The goal is the biaxial strain in the (0001) plane that brings the mean nearest-neighbour distance of HfNi6Si3Ge3 (P-6m2) to 2.4061 Å, with a tolerance of 0.0007 Å. The runs use PBEsol in VASP. For this question, the workflow performs runs at -2.25, -1.5, -0.75 and 0 % and at no intermediate setting.

Starting at 0 %, the calculation gives 2.3989 Å. Because the first run already sits at an extreme setting and its value is too low, the search can only move in one direction. The next run takes -0.75 % and yields 2.4015 Å. A straight line through the two latest results meets the target near -2.08 %, so the next run uses -2.25 % and returns 2.4080 Å. A linear estimate from the last two runs puts the target near -1.81 %. We run at -1.5 %, the closest available setting, and obtain 2.4046 Å. Between -2.25 % and -1.5 % there is no further setting, and the target of 2.4061 Å sits between their results. Neither is within the tolerance. The search reports -1.5 % as the closest, at 2.4046 Å, and estimates by a straight line that the target lies near -1.83 %.